One at a time, 10 hafnium-doped crystals are calculated with SevenNet-l3i5 in SevenNet until one has a substitution energy of -1.2 eV, within 0.1 eV. The distance to the site's neighbours of the candidates, taken from earlier calculations, is listed below.

| candidate | crystal structure | defect | mean distance to neighbours (Å) |
|---|---|---|---|
| NaFeAs | P4/nmm | Hf-doped, cell of 24 atoms | 2.79 |
| Ba2Zr7O16 | R-3 | Hf-doped, cell of 25 atoms | 2.11 |
| Cu | fcc | Hf-doped, cell of 27 atoms | 2.63 |
| NbAl3 | I4/mmm | Hf-doped, cell of 36 atoms | 2.88 |
| Zr4Co7Si6 | Im-3m | Hf-doped, cell of 34 atoms | 2.75 |
| LuVS4 | I4_1/amd | Hf-doped, cell of 36 atoms | 2.36 |
| TiCr2 | cubic Laves | Hf-doped, cell of 24 atoms | 2.92 |
| TaNbC2 | P4/mmm | Hf-doped, cell of 32 atoms | 2.26 |
| SrAg2 | Imma | Hf-doped, cell of 24 atoms | 3.49 |
| ScCuSi | P-62m | Hf-doped, cell of 27 atoms | 3.00 |

In earlier results for hafnium-doped crystals, distance to the site's neighbours and substitution energy mostly rise together, a larger distance to the site's neighbours coming with a higher substitution energy. The next candidate is chosen accordingly.

The first candidate is Hf-doped SrAg2, with a substitution energy of 2.6 eV.

The value is too high, so Hf-doped TaNbC2 is tried next for its smaller distance to the site's neighbours of 2.26 Å. It gives -1.2 eV.

This is the crystal that was looked for, and the search ends.